Task: find the pressure that brings the isotopically pure lattice thermal conductivity at 300 K of MgO (rock salt) to 90 W/(m K). The result may deviate by 3 W/(m K). We compute with PBEsol in Quantum ESPRESSO. We can run the calculation at 0, 3, 6 and 12 GPa, and at no other setting.

The first run is at 0 GPa. It gives 64 W/(m K). An extreme setting was tried first. The value there is too low. Only one direction is left open. Setting 3 GPa is run next. It yields 76 W/(m K).

The linear estimate from the last two runs is about 6.5 GPa. We run the nearest setting, 6 GPa. The result is 89 W/(m K). The result is close enough to 90 W/(m K). No further run is needed.

Each run described above appears once in the next table. The rows follow the order of the calculations.

```
pressure (GPa),"lattice thermal conductivity at 300 K, single isotopes (W/(m K))"
0,64
3,76
6,89
```